# Tuning the volume per atom of ZnCd2TeSe2 (Cm) by share of Se replaced by S

We determine the share of Se replaced by S for which the volume per atom of ZnCd2TeSe2 (Cm) equals 25.887 Å³ within 0.060 Å³, and we do so by running Stillinger-Weber calculations in LAMMPS. Our runs are limited to the settings 0, 37.5, 62.5, 87.5 and 100 %.

We start at 100 % and obtain 25.777 Å³. I start at one end of the range, and the result falls short. This leaves settings on one side only. With 62.5 %, the value becomes 26.571 Å³.

Because one result at 62.5 % and one at 100 % enclose the target, we place the next run at 87.5 %, between them, which gives 26.077 Å³. The target of 25.887 Å³ lies between the results for 87.5 % and 100 %, two neighbouring settings, but neither result falls within the tolerance. The closest is 100 %, with 25.777 Å³. A straight line between the two results reaches the target at about 95 %.